Results of the formation energy search over crystals that contain arsenic

To find which of 13 crystals that contain arsenic reaches a formation energy of -0.4327 eV/atom (within 0.0300 eV/atom), I calculated candidates one after the other using r2SCAN+D3(BJ)-ATM in the unnamed code.

Each candidate's mean atomic mass was known in advance:

```
candidate      structure  mean atomic mass (u)
AlGa2InAs4          Amm2                    73
Ca3Ag3AsP2            P3                    65
CaGaAsO           P6_3mc                    50
Al3GaSb2AsP           Pm                    63
Al3Sb2As            P3m1                    67
AlGaIn4As6            Cm                    84
Cd2GeSnAs4           I-4                    89
In7AsP6               Cm                    76
GaAsTeSe2            R3m                    86
Ca3Ag3AsP2         P-62c                    65
MgGeAs2            I-42d                    62
AlGaB10As2N10         P1                    21
In2AsP             P-4m2                    84
```

The guide here was a trend from earlier results for crystals that contain arsenic, in which a higher mean atomic mass mostly comes with a higher formation energy.

Starting with Ca3Ag3AsP2 (P3), I got a formation energy of -0.9057 eV/atom. The value was below the target. Going to a higher mean atomic mass meant AlGaIn4As6, at 84 u, which gave -0.4167 eV/atom. Since this is within the tolerance, this crystal is the answer, found after two runs.